### Screening crystals that contain niobium for a specified density

Which of 12 crystals that contain niobium has a density of 7.7 g/cm³, to within 0.2 g/cm³? To answer this, the density is calculated with PET-MAD-S 1.6+D3(BJ) in UPET 0.3.1 for one candidate at a time.

The table below gives the mean atomic mass of every candidate, which is known in advance.

| candidate | structure | mean atomic mass (u) |
|---|---|---|
| TaNbO5 | Cm | 50.6 |
| TaNb3Bi4 | Pmm2 | 161.9 |
| TaNb3P4 | C2 | 72.9 |
| NbReMo2S8 | Imm2 | 60.6 |
| NbP | I4_1md | 61.9 |
| TaNbP2 | Pc | 84.0 |
| KNbS3 | R3m | 45.6 |
| TaNbP2 | Cm | 84.0 |
| NbGaF8 | Cmmm | 31.5 |
| NbIrS | Pmn2_1 | 105.7 |
| TaNbO5 | I4mm | 50.6 |
| KNbO3 | cubic perovskite | 36.0 |

Among crystals that contain niobium, a higher mean atomic mass has in earlier results mostly gone together with a higher density. The search draws on this tendency.

1. TaNbO5 (Cm) is calculated first and gives 6.1 g/cm³.
2. Being too low, this value points to a crystal with a higher mean atomic mass. TaNb3P4, with 72.9 u, is calculated next and gives 7.7 g/cm³.

With this value, the crystal meets the target of 7.7 g/cm³ and the search is complete after two runs.